This search concerns 11 gold-doped crystals, of which one with a substitution energy within 0.100 eV of 0.939 eV is to be found. Each candidate is evaluated separately in UPET with PET-MAD-S 1.6. For each candidate, the distance to the site's neighbours has been obtained in earlier calculations. These values are listed here.

| candidate | crystal structure | defect | mean distance to neighbours (Å) |
|---|---|---|---|
| CuAg4PdSn2 | Pm | Au-doped, cell of 32 atoms | 2.960 |
| Ca4Ag2PbBi | R-3m | Au-doped, cell of 32 atoms | 3.509 |
| Al3Pd2 | C2/m | Au-doped, −1.5% biaxial strain in the (11-20) plane, cell of 30 atoms | 2.715 |
| Mg2Zn4Te3S3 | Cm | Au-doped, cell of 36 atoms | 2.690 |
| Cd5HgO6 | C2/m | Au-doped, cell of 36 atoms | 2.281 |
| ZnCdO2 | R-3m | Au-doped, cell of 28 atoms | 2.264 |
| Cu | fcc | Au-doped, cell of 27 atoms | 2.602 |
| In2HgSe4 | I-4 | Au-doped, cell of 35 atoms | 2.609 |
| MoP | WC type | Au-doped, cell of 36 atoms | 2.551 |
| Ag | fcc | Au-doped, cell of 27 atoms | 2.918 |
| Ag3Pt | Cu3Au type | Au-doped, cell of 32 atoms | 2.876 |

In earlier results for gold-doped crystals, the distance to the site's neighbours and the substitution energy mostly move in opposite directions: a larger distance to the site's neighbours goes with a lower substitution energy. This trend is used in selecting the next candidate.

A first calculation for Au-doped Mg2Zn4Te3S3 gave a substitution energy of 1.668 eV. As the last result is too high, Au-doped Ag3Pt, with a larger distance to the site's neighbours (2.876 Å), was calculated next and gave -0.049 eV. Joining the last two results by a straight line, the target corresponds to a distance to the site's neighbours of approximately 2.769 Å. The calculation for Au-doped Al3Pd2, the nearest remaining candidate at 2.715 Å, gave 0.926 eV. With this result inside the tolerance, the search among the crystals was concluded after three runs.